This section looks for the strain along [0001] under uniaxial stress that gives GaAlP2 (P3m1) a volume per atom of 20.49 Å³, allowing a tolerance of 0.01 Å³. The calculations were carried out with r2SCAN in the unnamed plane-wave code. Only a fixed set of settings was available for the calculations, namely -0.5, 0, +0.5 and +1 %, so the answer has to be one of these.

The first run, at -0.5 %, gives 20.36 Å³. It is known that stretching a crystal usually gives it more volume. As the result up to this point was too low, this pointed towards 0 %, which gave 20.43 Å³.

The last two runs, joined by a straight line, point to about +0.43 %. At +0.5 %, the closest setting to that, the value is 20.49 Å³. As this falls within the tolerance, no further runs were needed.